Finding the biaxial strain in the (001) plane that gives Si3Ge3N8 (Imm2) a chosen density

The task is to find the biaxial strain in the (001) plane at which Si3Ge3N8 (Imm2) has a density of 5.37 g/cm³, within 0.01 g/cm³, using LDA in GPAW. The choice is limited to -1.5, 0, +1.5 and +3 %, since runs are possible only there.

The first result, at 0 %, is 5.47 g/cm³. So far the result is too high, and stretching a crystal usually lowers its density. The search therefore continues with +3 %, giving 5.28 g/cm³.

Through the last two results, a straight line meets the target at about +1.6 %, so the next run is at +1.5 %. It gives 5.37 g/cm³. The result is within the tolerance, and no further run is needed.